## Worked solution: a target band gap among crystals that contain zinc

I search 11 crystals that contain zinc for a band gap of 0.5 eV, allowing 0.1 eV. One candidate at a time, I compute the band gap with r2SCAN in GPAW 26.7.0. Below is the mean atomic mass of every candidate, known before the search.

```
candidate            mean atomic mass (u)
MgZnCdO3 (Cmc2_1)                      42
Mg5ZnO6 (P-6m2)                        24
Zn2SiSnBi4 (I-4)                      139
ZnCd3SeS3 (Pm)                         72
MgZnCd2O4 (Pmmm)                       47
Zn2SiGeSb4 (Pc)                        90
MgZn2TeSe2 (Cmc2_1)                    73
ZnAu2SnS4 (I-4)                        88
NaZnSb (P4/nmm)                        70
Zn3PbTe2Se2 (Pm)                      102
ZnSnSe2 (R-3m)                         86
```

Earlier results for crystals that contain zinc show that those with a higher mean atomic mass mostly have a smaller band gap. I use this to choose the next candidate. The first candidate is ZnSnSe2. Its band gap is 0.0 eV. The result is below the target. Next I try NaZnSb, whose mean atomic mass is lower (70 u), and obtain 0.0 eV. Since that falls short, I pick MgZnCd2O4, with the lower mean atomic mass of 47 u. Its result is 0.5 eV. This crystal meets the requirement, and the search ends.